Which of 8 crystals that contain hafnium has an effective electron mass of 0.27 mₑ, within 0.05 mₑ? The effective electron mass is calculated for one candidate at a time with PBE in GPAW 26.7.0 with local orbitals. With PBEsol, the crystal structures had been relaxed prior to the calculations reported here. Earlier calculations give the following values of band gap for the candidates.

| candidate | band gap (eV) |
|---|---|
| ZrHfSiGeO8 (I-4m2) | 4.6 |
| HfPbO3 (I4/m) | 2.3 |
| HfSiGeSnO8 (I-4m2) | 2.8 |
| HfGe2SnO8 (I-4) | 2.4 |
| HfGe2N4 (Pm) | 1.5 |
| Hf2TiSi3O12 (P2) | 4.2 |
| HfGeO4 (Cmmm) | 1.5 |
| ZrHfGe2O8 (I-4) | 4.0 |

Among crystals that contain hafnium, a larger band gap has mostly gone with a larger effective electron mass in earlier results, and the search uses this as a guide.

For ZrHfSiGeO8, the first candidate, the result is 1.47 mₑ.

This is too high, so a crystal with a smaller band gap comes next: HfSiGeSnO8, whose band gap is 2.8 eV. It gives 0.38 mₑ.

A straight line through the last two results puts the target at a band gap of about 2.6 eV. Of the candidates left, HfGe2SnO8 comes nearest (2.4 eV), and it gives 0.30 mₑ.

That is close enough to 0.27 mₑ, so the search stops after three runs.